For ScInO3 (P6_3/mmc), the biaxial strain in the (0001) plane is sought at which the density comes to 5.503 g/cm³, with a tolerance of 0.007 g/cm³. The runs are PBEsol calculations performed in GPAW 26.7.0. Only the settings -1, -0.5, 0, +0.5 and +1 % are accessible to the calculations.

Starting at 0 %, the calculation returns 5.429 g/cm³. The current value is too low. It is known that stretching a crystal usually lowers its density. The search therefore moves to −1 %, which yields 5.500 g/cm³. With this result inside the tolerance, the search ends.